### Screening crystals that contain indium for a target volume per atom

Using rev-vdW-DF2 in Quantum ESPRESSO, we calculate the volume per atom of 9 crystals that contain indium in sequence until one reaches 29.52 Å³ within 0.50 Å³.

Each candidate's mean atomic mass, known in advance, is given in the table.

| candidate | structure | mean atomic mass (u) |
|---|---|---|
| InAuAsCl | P3m1 | 106 |
| In2SeS | P-3m1 | 85 |
| In4Se3S | P3m1 | 91 |
| InP2N3 | P6/mmm | 36 |
| Ga3In5Se8 | P3m1 | 88 |
| InS | R-3m | 73 |
| InN | zinc blende | 64 |
| GaInGe2S5 | P3m1 | 54 |
| InAgBrCl | Amm2 | 85 |

For crystals that contain indium, a larger volume per atom has mostly been found together with a higher mean atomic mass, and the selection relies on this.

First, In2SeS is calculated, yielding 28.37 Å³. The result falls short of the target. We turn to Ga3In5Se8, whose mean atomic mass is higher at 88 u, and obtain 27.95 Å³. The rule of thumb fails for Ga3In5Se8, whose result moved away from the target. The mean atomic mass alone does not decide the outcome. To raise the result, the search moves to a higher mean atomic mass with In4Se3S (91 u), which gives 29.23 Å³. This is the crystal sought, and the search ends after three runs.